For Al2GaInO6 (R3), we look for the pressure that brings the lattice parameter a to 5.019 Å, allowing a deviation of 0.002 Å, and we do so by running PBEsol calculations in VASP. In answering this, we are restricted to the settings at which a run can be made, namely 0, 2, 4 and 6 GPa.

At 0 GPa, the first calculation gives a value of 5.033 Å. To correct a value that is too high, we use the fact that pressure usually shortens the lattice parameters. It points to 4 GPa as the next setting, for which we find 5.007 Å.

By a linear estimate from the last two runs, the target should lie at about 2.2 GPa. The run at 2 GPa, the nearest setting available, gives 5.020 Å. This meets the target of 5.019 Å within the tolerance, which brings the search to an end.